The share of In replaced by Mg at which InAs (zinc blende) reaches a target lattice parameter a

The question here is which share of In replaced by Mg sets the lattice parameter a of InAs (zinc blende) to 6.177 Å, within 0.002 Å, and we answer it with PBE calculations in VASP 6.6.1. Only the settings 0, 6.25, 12.5 and 25 % are open to calculation.

Our first run uses 0 % and returns 6.190 Å. A first result above the target at the outermost setting leaves only one direction open. The search therefore turns to 12.5 % and finds 6.164 Å. A straight line through the two latest results crosses the target near 6.3 %. We therefore calculate at 6.25 %, the nearest setting, and get 6.178 Å. This is close enough to the target of 6.177 Å, which ends the search after three runs.